The aim of this search is to find the share of O replaced by Te at which the volume per atom of Li2O (antifluorite) reaches 11.22 Å³, within 0.70 Å³. The question is answered with PBEsol calculations in Quantum ESPRESSO. It should be kept in mind that the runs are restricted to the settings 0, 25, 75 and 100 %.

Starting at 100 %, the calculation returns 22.30 Å³. With the first run at an extreme setting and its value too high, all remaining choices lay on one side. Of these, 25 % was taken next. Its result was 11.41 Å³. This is within the tolerance, and the search ends here after two runs.